Goal: a lattice parameter c of 6.38 Å ± 0.01 Å for SiH9C3Cl (P2_1/m), by varying the pressure. Calculations: rVV10, the unnamed code. Only the settings 0, 0.5, 1 and 1.5 GPa are available for runs.

Start at 1.5 GPa, which gives 6.26 Å.

Value too low. Since pressure usually shortens the lattice parameters, next: 1 GPa, giving 6.31 Å.

A linear estimate puts the target at about 0.30 GPa, so 0.5 GPa is next and gives 6.38 Å.

This is within the tolerance of the target, so the search ends.